To find which of 12 crystals that contain mercury reaches a Fermi velocity of 11.0 ×10⁵ m/s within 0.3 ×10⁵ m/s, we ran LDA calculations in GPAW, one candidate at a time. All calculations started from structures that had been relaxed with PBEsol. The candidates and their already known mean atomic masses were as follows.

```
candidate	structure	mean atomic mass (u)
BaHg	CsCl type	168.96
CuHg3	Cu3Au type	166.33
CuHg3	I4/mmm	166.33
Au2HgN	P4/mmm	152.13
HgPbTeS	R3m	141.86
HgPbSeS	Pmm2	129.71
Hg3Sb	Pmmm	180.88
MnHgTeSe	P3m1	115.52
MnHgSeS	P3m1	91.64
CdHgO2	P4/mmm	86.25
CuHg3	Fm-3m	166.33
HgPbTeSe	R3m	153.59
```

For crystals that contain mercury, earlier results indicated that the Fermi velocity is mostly higher where the mean atomic mass is higher. The choice was guided by this.

The first candidate was CuHg3 (I4/mmm), and its Fermi velocity came out as 10.3 ×10⁵ m/s.

Too low. The next candidate, BaHg, had a higher mean atomic mass of 168.96 u and came out at 7.0 ×10⁵ m/s.

The result of BaHg moved away from the target despite its mean atomic mass, so the rule of thumb did not hold here. We continued. Since the result was too low, we chose Hg3Sb, with a higher mean atomic mass (180.88 u). Its result was 10.8 ×10⁵ m/s.

So this was the crystal in question, found after three runs.